### Screening crystals that contain niobium for a target maximum zone-centre phonon frequency without LO shift

The task is to find, among 11 crystals that contain niobium, one whose maximum zone-centre phonon frequency without LO shift is 696.35 cm⁻¹, within 20.00 cm⁻¹. I calculate candidates one by one with r2SCAN in the unnamed plane-wave code. We already have the volume per atom for every candidate from earlier calculations. They are:

| candidate | structure | volume per atom (Å³) |
|---|---|---|
| NbW2CN2 | P-6m2 | 10.5 |
| Ta3Nb | P4/mmm | 18.1 |
| NbInO4 | P2/c | 12.1 |
| NbWMo2 | Heusler | 16.2 |
| HfNbC2 | P-6m2 | 12.3 |
| ZrNbN | P3m1 | 14.9 |
| Ta4NbP5 | P-6m2 | 15.8 |
| Ta2NbCN2 | P-6m2 | 11.0 |
| TaNbMoP3 | P3m1 | 15.4 |
| TiNb2N3 | P-6m2 | 10.5 |
| TaNbMo2 | Heusler | 16.7 |

Among crystals that contain niobium, a larger volume per atom mostly goes with a lower maximum zone-centre phonon frequency without LO shift, according to earlier results. That guides which candidate I try. I start with Ta3Nb, which gives 195.49 cm⁻¹. Since the result lies below the target, I pick NbInO4, whose volume per atom is smaller at 12.1 Å³. It gives 807.13 cm⁻¹. Going by a straight line through the last two results, the target lies near a volume per atom of 13.2 Å³. The closest remaining candidate is HfNbC2, at 12.3 Å³, which gives 682.42 cm⁻¹. It falls within the tolerance, so this crystal is the one, found after three runs.